To find a formation energy of -0.46 eV/atom within 0.10 eV/atom among 13 crystals that contain titanium, the candidates are calculated one by one with PBE in VASP.

The mean nearest-neighbour distance of the candidates, as obtained in earlier calculations, is summarised in the following table.

| candidate | mean nearest-neighbour distance (Å) |
|---|---|
| TiMoSi4 (F222) | 2.52 |
| Ti2NiSi6 (Immm) | 2.48 |
| TiVMoSi6 (P2) | 2.51 |
| BaTiSe3 (Amm2) | 2.63 |
| GdTiSO2 (P4/mmm) | 2.21 |
| Ti5C2N3 (R-3m) | 2.13 |
| CaTiSnPbO6 (F-43m) | 2.14 |
| TiVO3 (R3c) | 1.98 |
| BaTiAl2O6 (R-3) | 1.99 |
| Ti2V2CN3 (Pmm2) | 2.07 |
| ZrHfTi2O8 (Cmm2) | 1.99 |
| BaCaTi4Pb2O12 (Amm2) | 1.99 |
| TiZn2Ni2Au (P4mm) | 2.57 |

For crystals that contain titanium, earlier results indicate that the mean nearest-neighbour distance and the formation energy mostly rise together: a larger mean nearest-neighbour distance tends to accompany a higher formation energy. The choice of candidates follows this. For BaTiAl2O6, the first candidate, the calculation gives -3.00 eV/atom. Because the result is too low, TiZn2Ni2Au is calculated next. Its mean nearest-neighbour distance of 2.57 Å is larger, and it yields -0.29 eV/atom. A straight line through the last two results places the target at a mean nearest-neighbour distance of about 2.53 Å. Of the remaining candidates, TiMoSi4 comes closest with 2.52 Å, and it gives -0.50 eV/atom. This is the crystal that was looked for, and the search ends.